### Which of the crystals that contain silicon has the band gap we want

We have 10 crystals that contain silicon and want one whose band gap is 3.37 eV, give or take 0.20 eV. We calculate the band gap for one candidate after another with LAK in VASP. Before these calculations, we relax the crystal structures with a different method, PBE.

The mean atomic mass is known for each crystal, and we list it below:

| candidate | mean atomic mass (u) |
|---|---|
| Sc2HfSiO7 (Cm) | 37.1 |
| Si3SnO8 (C2/m) | 27.6 |
| PdPtSi (half-Heusler) | 109.9 |
| ZnW6SiSe6 (P-6) | 119.3 |
| Si7Ge3 (Cm) | 41.4 |
| Co2NiSi6 (I4/mmm) | 38.3 |
| HfSi4C5 (R3m) | 35.1 |
| CoNi3Si2Ge2 (Pm) | 54.6 |
| Ca3SiO5 (R3m) | 25.4 |
| CoNi3Si8 (R-3m) | 38.3 |

For crystals that contain silicon, earlier results tell us something useful: when the mean atomic mass is higher, the band gap is mostly smaller. So we let the mean atomic mass steer the search.

The first candidate is Si3SnO8, which gives 4.13 eV. That lands too high. We choose Co2NiSi6, which has a higher mean atomic mass of 38.3 u, and get 0.00 eV. That lands too low. We choose HfSi4C5, which has a lower mean atomic mass of 35.1 u, and get 1.50 eV. The target is 3.37 eV, and the results plus the guiding rule place the wanted mean atomic mass somewhere between 27.6 u and 35.1 u. When we check the candidates we have not run yet, none of them has a mean atomic mass in that band. The search therefore ends here, with Si3SnO8 closest at 4.13 eV.